Sought is the biaxial strain in the (001) plane at which Al2GaInAs3P (Pm) has a minimum direct gap of 0.76 eV (within 0.01 eV). Calculations with PBE in CP2K are used for this. The runs are restricted to 0, +0.5, +1 and +1.5 %.

The search is started at 0 %, where 0.80 eV results. Too high a value was returned by the first run, made at an extreme setting. This left settings on a single side, of which +0.5 % was taken next. It gave 0.78 eV.

The linear estimate from the last two runs is about +1.00 %. At +1 %, the closest setting available, 0.76 eV is obtained. With this, the target of 0.76 eV is met within the tolerance, and the search is ended.